Calculations with PBEsol in VASP are used to search 11 crystals that contain lanthanum. The target is a longitudinal speed of sound of 7.810 km/s, with a tolerance of 0.100 km/s. One candidate is calculated at a time. The table below gives the mean nearest-neighbour distance of each candidate, taken from earlier calculations.

| candidate | structure | mean nearest-neighbour distance (Å) |
|---|---|---|
| RbLaS2 | R-3m | 3.001 |
| La4SeS3 | Pm-3m | 2.930 |
| LaSi2 | I4_1/amd | 2.604 |
| LaB2C2 | P4/mbm | 1.787 |
| LaNbSiGeO8 | I-4m2 | 1.792 |
| LaYNb2O8 | C2 | 1.963 |
| KLaHf2O6 | P4/mmm | 2.197 |
| La2MgSiO6 | R-3 | 1.954 |
| LaAlSi | I4_1md | 2.703 |
| LaAlO3 | R-3c | 2.016 |
| LaSn2Pb | P4/mmm | 3.382 |

Earlier results for crystals that contain lanthanum show a pattern. Those with a larger mean nearest-neighbour distance mostly have a lower longitudinal speed of sound. This guides the choice of candidates.

First, La2MgSiO6 is calculated. Its longitudinal speed of sound is 6.295 km/s. This is too low. The next candidate should have a smaller mean nearest-neighbour distance. We take LaB2C2, with a mean nearest-neighbour distance of 1.787 Å. It gives 7.873 km/s. The result matches the target of 7.810 km/s. This crystal is the one sought.